## Setting the longitudinal speed of sound of SiC (zinc blende) by share of Si replaced by Sn

Calculations with PBEsol in VASP 6.6.1 are used to locate the share of Si replaced by Sn at which the longitudinal speed of sound of SiC (zinc blende) equals 11.9 km/s to within 0.3 km/s. Runs are available only at 0, 25, 50, 75 and 100 %.

A first calculation at 50 % yields 7.8 km/s. The result is below the target. To learn the direction, a run at 75 % follows, which gives 6.8 km/s. Reversing direction, the run at 25 % gives 9.3 km/s. The change was in the right direction but too small. Going further, to 0 %, gives 12.1 km/s. The search is complete after four runs, since this value is within the tolerance.